Objective: a lattice parameter a of 9.123 Å ± 0.010 Å among 14 crystals of space group I4cm. Method: PBE+U in VASP, one candidate per run.

Candidates and their known mean atomic masses:

```
candidate	mean atomic mass (u)
MnHg2As2O9	53.6
Mg2VAs2O9	28.1
Mg2MnAs2O9	28.4
SrAl2Fe2O6	31.8
Mn2FeAs2O9	32.8
VZn2P2O9	27.7
MnZn2P2O9	28.0
Co3P2O9	27.3
MnZn2As2O9	34.3
Mg2VP2O9	21.8
CaCo2B2O6	25.1
VZn2As2O9	34.0
VCo2P2O9	26.8
VMn2P2O9	26.2
```

For crystals of space group I4cm, earlier results link a higher mean atomic mass to a mostly larger lattice parameter a. The next candidate is chosen on that basis.

MnHg2As2O9 is calculated first and gives 9.145 Å. The value exceeds the target. Next is MnZn2As2O9, which has a lower mean atomic mass (34.3 u). Result: 9.309 Å. The value for MnZn2As2O9 went the wrong way, which shows that mean atomic mass is not all that counts. The search proceeds. Since the result is above target, Mg2MnAs2O9 is chosen for its lower mean atomic mass of 28.4 u. It gives 9.120 Å. The search ends here with this crystal. Total: three runs.